This section identifies which of 15 crystals of space group I-42m reaches a density of 3.65 g/cm³ to within 0.20 g/cm³. Each candidate is calculated in turn with PET-MAD-S 1.6 in UPET 0.3.1. The table below gives the known mean atomic mass for every candidate.

| candidate | mean atomic mass (u) |
|---|---|
| Zr3HfIn6Au6 | 145 |
| Mg2ZnCdS4 | 44 |
| TiCu2HgTe4 | 111 |
| Al2GaAsN4 | 32 |
| MgZn3Te4 | 91 |
| Cu2HgGeS4 | 66 |
| ZrHf3O8 | 63 |
| Si3Ge4Sn | 62 |
| Al4Bi2SbP | 85 |
| Mg2GaAgS4 | 44 |
| Cu3AsSe4 | 73 |
| SrCaHf2O6 | 58 |
| Na2SrPbS4 | 59 |
| Li2MgGeSe4 | 53 |
| AlGaIn2Se4 | 80 |

Earlier results for crystals of space group I-42m link a higher mean atomic mass to a higher density in most cases, and the candidates are chosen accordingly.

We start with Mg2ZnCdS4, which gives 3.28 g/cm³.

To raise the result, we select SrCaHf2O6, with a higher mean atomic mass of 58 u. Its value is 7.28 g/cm³.

This is above the target, so a crystal with a lower mean atomic mass is next: Li2MgGeSe4, with 53 u. It gives 3.68 g/cm³.

It is the crystal that was looked for, and the search ends here.